The task is to find, among 11 crystals that contain nickel, a crystal whose volume per atom is 14.3 Å³ within 0.3 Å³. Each candidate is calculated in turn with r2SCAN, using the unnamed plane-wave code. Known values of the mean atomic mass for the candidates are listed here.

```
candidate              mean atomic mass (u)
SrNiWAs2 (I-4m2)                      96.00
MgNi3O4 (Pm-3n)                       33.05
CoNi2Si6 (Immm)                       38.31
Ni4SiGe3 (P2_1/m)                     60.09
Hf3Ni4Si (Pm)                         99.79
NiPtIr2Si4 (Pm)                       93.82
Ni3Sn2Te2 (R-3m)                      95.53
InNiSb (half-Heusler)                 98.42
CoNi2PdSi2Ge2 (Pm)                    60.52
NiSe2 (Pnnm)                          72.21
MgNi2Sn (Heusler)                     65.10
```

Earlier results hold a useful trend for crystals that contain nickel. Their volumes per atom mostly rise with their mean atomic masses, so a higher mean atomic mass points to a larger volume per atom, and this guides the choice. The calculation for Hf3Ni4Si, the first candidate, gives 14.8 Å³. The result is too high. With a lower mean atomic mass of 96.00 u, SrNiWAs2 is next and gives 20.2 Å³. Against the rule of thumb, SrNiWAs2 moved the value away from the target. The mean atomic mass alone does not decide the outcome. Since the value is too high, the next candidate has a lower mean atomic mass: Ni4SiGe3, with 60.09 u. Result: 12.9 Å³. Linear estimate for the mean atomic mass: about 66.98 u. The nearest remaining candidate, MgNi2Sn at 65.10 u, gives 14.3 Å³. That meets the tolerance. The search ends here after four runs.